The task here is to find the biaxial strain in the (100) plane that brings the volume per atom of TaInO4 (Cmmm) to 12.51 Å³, with a tolerance of 0.04 Å³. The answer comes from calculations with PET-MAD-S 1.6 using UPET 0.3.1. Calculations are available only at the following settings: -2, -1, 0, +1 and +2 %.

We start at 0 % and obtain 12.29 Å³.

The value so far is too low. Since stretching a crystal usually gives it more volume, the next setting should lie on the side this indicates, so we try +2 %. It gives 12.69 Å³.

A linear estimate from the last two runs puts the target at about +1.1 %. The nearest setting we can use is +1 %, and it gives 12.49 Å³.

That is close enough to 12.51 Å³, and the search stops after three runs.